This section describes a search for the pressure at which the calculated lattice parameter a of Cs2O (R-3m) equals 4.173 Å within 0.004 Å. All runs used r2SCAN as implemented in VASP. Runs are available at 0, 0.5, 1 and 1.5 GPa and at no other settings.

We began at 0 GPa, which yields 4.204 Å.

Because pressure usually shortens the lattice parameters, a result that is too high points towards 0.5 GPa. The calculation at that setting gives 4.175 Å.

As this falls within the tolerance, the search stops, having taken two runs in total.